Si (diamond): matching a target minimum direct gap by adjusting the thickness of a hydrogen-capped film with (001) faces

Using VASP 6.6.1 with r2SCAN, we search for the thickness of a hydrogen-capped film with (001) faces at which Si (diamond) has a minimum direct gap of 1.4 eV, to within 0.1 eV. All calculations start from structures relaxed earlier with PBEsol. Runs can be done at 5.4, 10.9, 16.3 and 21.8 Å, but not at any setting in between or beyond.

At 5.4 Å, the first result is 2.3 eV.

Starting at one end of the range gave a value above what we want. From here the search can only go one way, so we try 16.3 Å. The result is 1.1 eV.

The runs at 5.4 Å and 16.3 Å fall on either side of the target. A run at 10.9 Å, in between, gives 1.4 eV.

That meets the target of 1.4 eV. The search is complete after three runs.